### Determination of the share of Zn replaced by Mg required for a target mean nearest-neighbour distance in ZnSe (zinc blende)

The share of Zn replaced by Mg at which the mean nearest-neighbour distance of ZnSe (zinc blende) reaches 2.5426 Å, within 0.0060 Å, was determined from rev-vdW-DF2 calculations performed with CP2K. The search is limited to the values 0, 25, 50, 75 and 100 %, at which calculations can be performed.

A first run at 50 % gave 2.5219 Å.

As the result fell short of the target and one run does not indicate the direction, a second calculation was performed at 0 %, yielding 2.4808 Å.

From a straight line through the two most recent points, the target is expected at about 75 %. The run at 75 %, the nearest available setting, yielded 2.5414 Å.

Agreement within the tolerance was thereby reached after three runs, and the search was ended.